Target change in volume per atom of Si3Ge5 (P3m1): scan over pressure

Calculations with Tersoff in LAMMPS 22 Jul 2025 were used to find the pressure giving Si3Ge5 (P3m1) a change in volume per atom of −2.30 %, within 0.08 %. Only the settings 0.5, 1, 1.5 and 2 GPa were available for the runs.

The run at 1 GPa came first and gave −1.16 %.
The result exceeded the target, but a single run gave no direction. A second run at 1.5 GPa gave −1.72 %.
A straight line through the last two runs reached the target at about 2.02 GPa. The nearest setting available, 2 GPa, gave −2.25 %.
The result fell within the tolerance, and no further runs were needed.

Each run described above appears below, in the order in which it was made.

| pressure (GPa) | change in volume (%) |
|---|---|
| 1 | −1.16 |
| 1.5 | −1.72 |
| 2 | −2.25 |